The search covers 9 crystals of space group F-43m. The goal is a formation energy of -1.586 eV/atom, within 0.080 eV/atom. One by one, candidates get a PBEsol calculation in VASP.

One property is known from the start: the mean atomic mass. The table lists it for every candidate.

| candidate | mean atomic mass (u) |
|---|---|
| TiAlNi4 | 51.6 |
| SrNiWPbO6 | 63.3 |
| ZrAg5 | 105.1 |
| ZrNi4Ag | 72.3 |
| SrZrHfPbO6 | 66.1 |
| Li2GaPd | 47.5 |
| SrCdCuPd | 92.5 |
| ZrCu5 | 68.2 |
| CsNaNiF6 | 36.5 |

A rule of thumb guides the next pick. In earlier results for crystals of space group F-43m, those with a higher mean atomic mass mostly have a higher formation energy. First up is ZrAg5, with a formation energy of 0.055 eV/atom. To bring the value down, we need a lower mean atomic mass. ZrCu5 has 68.2 u and gives -0.134 eV/atom. The result is above the target. We turn to a crystal with a lower mean atomic mass: CsNaNiF6, at 36.5 u. Its result is -2.124 eV/atom. A linear estimate puts the ideal mean atomic mass at about 45.1 u. Among those left, Li2GaPd is nearest with 47.5 u. It gives -0.537 eV/atom. So the search comes up empty. The wanted mean atomic mass should sit between 36.5 u and 47.5 u. That follows from the results so far and from the rule that guided the search. But none of the remaining candidates lies in that range. The closest was CsNaNiF6, with -2.124 eV/atom.